# Searching crystals of three elements for a chosen minimum direct gap

Here we have 10 crystals of three elements. We want one whose minimum direct gap is 0.734 eV, give or take 0.100 eV. The runs use r2SCAN in VASP, one candidate at a time.

Below is the mean nearest-neighbour distance of each candidate, as found in earlier calculations.

| candidate | structure | mean nearest-neighbour distance (Å) |
|---|---|---|
| Pb4Te3Se | P4/mmm | 3.180 |
| LiGaO2 | Pna2_1 | 1.880 |
| InPO4 | P3_121 | 1.619 |
| Al2GaAs3 | Imm2 | 2.456 |
| Y2MgO4 | I4/mmm | 2.030 |
| GaIn3Se4 | I-42m | 2.676 |
| Rb2PtH6 | Fm-3m | 1.955 |
| BaSnO2 | P4mm | 2.324 |
| TaTlS3 | Pnma | 2.511 |
| Si3Ge3N8 | R3 | 1.761 |

We choose the next candidate with a rule from earlier results. For crystals of three elements, the minimum direct gap is mostly smaller when the mean nearest-neighbour distance is larger.

1. The search begins with Al2GaAs3, which gives 1.987 eV.
2. The value is above the target. Next comes GaIn3Se4, whose mean nearest-neighbour distance is larger at 2.676 Å. The result is 0.180 eV.
3. A linear estimate through the two most recent results gives a mean nearest-neighbour distance of about 2.609 Å. Of the candidates still available, TaTlS3 lies nearest at 2.511 Å, and its result is 0.751 eV.

The result is close enough to 0.734 eV, and the search stops here.